Using PET-MAD-S 1.6 in UPET, I search for the biaxial strain in the (010) plane at which the density of Al4GaInN6 (Cm) equals 4.761 g/cm³, within 0.009 g/cm³. For this question, I am limited to -3, -2, -1 and 0 %.

My first run is at 0 %. The result is 4.582 g/cm³. My result is too low at this point. Since stretching a crystal usually lowers its density, the next setting should be -1 %. It gives 4.643 g/cm³. From the last two runs, a straight line suggests about -2.9 %. I take -3 %, the nearest available setting, which gives 4.762 g/cm³. The result is close enough to the target, so I end the search after three runs.